For CdH2O2 (P-3m1), the biaxial strain in the (0001) plane was sought at which the band gap equalled 3.535 eV to within 0.004 eV. All runs used TASK in GPAW 26.7.0. The crystal structures had been relaxed with r2SCAN+D3(BJ) beforehand. No runs could be made outside the settings -1, -0.5, 0, +0.5 and +1 %.

A first calculation at 0 % returned 3.513 eV. Too low. A further run at -0.5 % was made to establish the direction and returned 3.535 eV. The target of 3.535 eV was met at -0.5 %, with 3.535 eV, after two runs.